Target: a band gap of 0.48 eV, within 0.05 eV, among 12 crystals of space group Pc. Calculations are rev-vdW-DF2 in VASP, one candidate per run.

Here is the formation energy of each candidate, as known from earlier work:

```json
[
  {"candidate": "SnSeS", "formation energy (eV/atom)": -0.3255},
  {"candidate": "Ge4TeSeS2", "formation energy (eV/atom)": -0.2458},
  {"candidate": "PdPtTeSe3", "formation energy (eV/atom)": -0.2278},
  {"candidate": "Pd2Se3S", "formation energy (eV/atom)": -0.2789},
  {"candidate": "GeSnSeS", "formation energy (eV/atom)": -0.4203},
  {"candidate": "Sn2Se3S", "formation energy (eV/atom)": -0.3775},
  {"candidate": "GeSeS", "formation energy (eV/atom)": -0.3036},
  {"candidate": "As4SeO", "formation energy (eV/atom)": -0.1242},
  {"candidate": "PdPtSe2S2", "formation energy (eV/atom)": -0.3031},
  {"candidate": "Pd2TeSe3", "formation energy (eV/atom)": -0.2681},
  {"candidate": "GePbO2", "formation energy (eV/atom)": -1.3384},
  {"candidate": "Pd2SeS3", "formation energy (eV/atom)": -0.3434}
]
```

For crystals of space group Pc, earlier results suggest that when the formation energy is higher, the band gap is mostly smaller. That guides my next pick. Starting with GeSnSeS, I get a band gap of 0.84 eV. Too high. I moved to PdPtTeSe3, whose formation energy is higher (−0.2278 eV/atom), and got 0.00 eV. Linear estimate: formation energy about −0.3378 eV/atom. Nearest remaining: Pd2SeS3, −0.3434 eV/atom. Result: 0.00 eV. That falls short, so I went to a lower formation energy with Sn2Se3S (−0.3775 eV/atom): 0.47 eV. That matches 0.48 eV within tolerance, so I have my crystal.